### Which pressure gives Zn3TeC (Pmmm) the wanted mean nearest-neighbour distance

Here is how I found the pressure at which Zn3TeC (Pmmm) has a mean nearest-neighbour distance of 2.124 Å, to within 0.004 Å. All runs were done with LDA in VASP 6.6.1. Runs are possible only at 0, 4, 8 and 16 GPa, so that is the set of settings to choose from.

The first run, at 0 GPa, gave 2.163 Å. Since the value was too high and pressure usually brings the atoms closer together, the sensible next step was 4 GPa. It gave 2.137 Å. This was in the right direction but still short, so I continued to 16 GPa and got 2.082 Å. On a straight line through the previous two points the target falls at about 6.8 GPa. Taking the nearest setting, 8 GPa, gave 2.116 Å. No setting reached the target in the end. 4 GPa and 8 GPa are neighbours among the available settings, and 2.124 Å lies between their results, yet neither result falls within the tolerance. The closer of the two is 8 GPa, with 2.116 Å, and a straight line between them reaches the target at about 6.5 GPa.